The aim is to find the biaxial strain in the (100) plane at which SiGe5N8 (Pm) has a minimum direct gap of 2.600 eV, to within 0.020 eV. I use PBEsol in VASP 6.6.1. Runs are available at -2, -1, 0, +1 and +2 % and at no other settings.

Run one, at 0 %: 2.488 eV. This is too low. A single run does not tell me the direction, so I add a run at +1 % and get 2.390 eV. A linear estimate from the two latest runs gives about -1.1 %. The closest setting I can use is -1 %. It gives 2.563 eV. Right direction, but too short a step. I continue to -2 % and get 2.612 eV. This result lies within the tolerance of the target, and I stop after four runs.